Screening crystals of 5 elements by band gap

We look for a crystal among 13 crystals of 5 elements with a band gap of 1.941 eV. A deviation of up to 0.100 eV is accepted. Each candidate is calculated separately with GPAW at the PBEsol level. Structure relaxation was done separately, with PBE.

For all candidates, the mean atomic mass is known in advance:

```
candidate      structure  mean atomic mass (u)
Cs2LiSbI4Br2          Pm                106.19
Zr4HfTaNbN7           Cm                 65.38
BaCaYNbO6          F-43m                 45.52
LaScTaNbO8           I-4                 48.81
SrCaTiSnO6          Pmmm                 39.03
HfAg4SnPb2Se8         C2                110.93
Zr2Ni2PtRuSi4       C222                 70.83
BaNaGa2InP4        P-42m                 59.83
BaSrZrTiO6          Pmmm                 46.00
KNaTaAsO6          F-43m                 41.40
ZrHfSi4Sn2O16      P-4m2                 36.48
Al5CoNi2PtRu        Amm2                 60.74
SrNbCrSnO6         F-43m                 44.72
```

The choice is guided by earlier results for crystals of 5 elements. They show that a higher mean atomic mass mostly comes with a smaller band gap. The first candidate is Cs2LiSbI4Br2. Its band gap comes out as 0.461 eV. The value falls short. Zr4HfTaNbN7 has a lower mean atomic mass, namely 65.38 u. We calculate it and get 0.000 eV. Against expectation, Zr4HfTaNbN7 lands further from the target. Other factors besides the mean atomic mass play a role. Since the value is too low, we look for a lower mean atomic mass. ZrHfSi4Sn2O16 has 36.48 u. It gives 2.541 eV. From a linear estimate, the target sits at a mean atomic mass of about 43.30 u. SrNbCrSnO6 (44.72 u) is the closest candidate left. We get 0.565 eV. The last two results suggest, by a straight line, a mean atomic mass of about 38.98 u. Among those left, SrCaTiSnO6 is nearest with 39.03 u. It yields 2.781 eV. Drawing a straight line through the last two results gives a mean atomic mass of about 41.19 u. We pick KNaTaAsO6, whose mean atomic mass of 41.40 u is closest. It gives 1.947 eV. This crystal matches the target within the tolerance. The search is done.